Screening crystals of space group C2/m for a target band gap

Among 12 crystals of space group C2/m, a crystal is sought whose band gap equals 1.036 eV to within 0.200 eV. Candidates are calculated one after the other with SCAN in VASP 6.6.1. The calculations were performed on structures relaxed beforehand with LDA.

Prior to the search, the mean atomic mass of each candidate is known. These values are given below.

```json
[
  {"candidate": "AlGaO3", "mean atomic mass (u)": 28.9},
  {"candidate": "La2AlGaO6", "mean atomic mass (u)": 47.1},
  {"candidate": "Hf4ZnPt", "mean atomic mass (u)": 162.4},
  {"candidate": "ZnCo2Au", "mean atomic mass (u)": 95.1},
  {"candidate": "La2AlGaS6", "mean atomic mass (u)": 56.7},
  {"candidate": "HfGe3O8", "mean atomic mass (u)": 43.7},
  {"candidate": "Pb4Te2SeS", "mean atomic mass (u)": 149.4},
  {"candidate": "BaCO3", "mean atomic mass (u)": 39.5},
  {"candidate": "Hf2W2N5", "mean atomic mass (u)": 88.3},
  {"candidate": "Zr4ZnPt", "mean atomic mass (u)": 104.2},
  {"candidate": "La2AlGaSe6", "mean atomic mass (u)": 84.8},
  {"candidate": "V2MnCrO8", "mean atomic mass (u)": 28.1}
]
```

Among crystals of space group C2/m, a higher mean atomic mass has mostly gone with a smaller band gap in earlier results, and the search makes use of this. Starting with La2AlGaSe6, the calculation gives a band gap of 0.602 eV. As the value falls short of the target, the next candidate is chosen with a lower mean atomic mass. This is La2AlGaS6 (56.7 u), which yields 1.057 eV. Having reached the target after two runs, the search ends with this crystal.